Among 11 crystals that contain caesium, a band gap of 2.17 eV (tolerance 0.20 eV) is sought. Each candidate is calculated in turn with HSE06@PBE using GPAW. Before these calculations, all structures were relaxed with PBEsol. For all candidates, the mean atomic mass is known beforehand:

```
candidate       structure  mean atomic mass (u)
Cs2LiYCl6           Fm-3m                    57
CsPbI3             I4/mcm                   144
Cs2SiP2              Ibam                    71
CsAuO2               Cmcm                    90
Cs2SnBr6            Fm-3m                    96
CsCl          zinc blende                    84
Cs3TaNb2O9           P4mm                    61
Cs2Sr2Br3Cl3        P-4m2                    79
CsAgPb2Br6         P4/mmm                   113
CsRb3F4             Pm-3m                    58
Cs2IBrO6               Cm                    57
```

Among crystals that contain caesium, a higher mean atomic mass mostly goes with a smaller band gap, according to earlier results. The search uses this.

Starting with Cs3TaNb2O9 gives a band gap of 3.55 eV. To bring the value down, Cs2Sr2Br3Cl3 is taken next, with a higher mean atomic mass of 79 u. It gives 5.79 eV. The result for Cs2Sr2Br3Cl3 lies further from the target, although the mean atomic mass suggested otherwise. The search continues with this in mind. Since the value is above the target, a candidate with a higher mean atomic mass follows: CsAgPb2Br6, at 113 u. Result: 1.68 eV. Since the value is below the target, a candidate with a lower mean atomic mass follows: Cs2SnBr6, at 96 u. Result: 2.36 eV. It matches the target of 2.17 eV. Search complete after four runs.